# Finding the strain along [111] under uniaxial stress that gives Si (diamond) the mean nearest-neighbour distance we want

The question was at which strain along [111] under uniaxial stress the mean nearest-neighbour distance of Si (diamond) reaches 2.351 Å, within 0.001 Å. I answered it with optB86b-vdW calculations in VASP 6.6.1. Runs are possible at -0.8, 0, +0.8 and +1.6 % and at no setting in between.

Starting at 0 %, the calculation gave 2.362 Å.
With the current value too high, and given that stretching a crystal usually moves its atoms apart, the sensible next step was -0.8 %. It produced 2.351 Å.
Since that falls inside the tolerance, no further runs were needed. In total it took two runs.